The question here is at which strain along [11-20] under uniaxial stress the transverse strain of NbB2 (P6/mmm) reaches -0.23 %, within 0.05 %. Calculations with PBEsol in the unnamed code answer it. Since the calculations can only be done at -2, -1, +1 and +2 %, the question really comes down to which of these settings gets closest.

I started at -2 %, which gives 0.48 %. The current result is too high, and a crystal that is stretched in one direction usually shrinks across it. Putting those two together, the next setting to try was +1 %. It gave -0.22 %. Since this is within the tolerance, the search is finished, with two runs in total.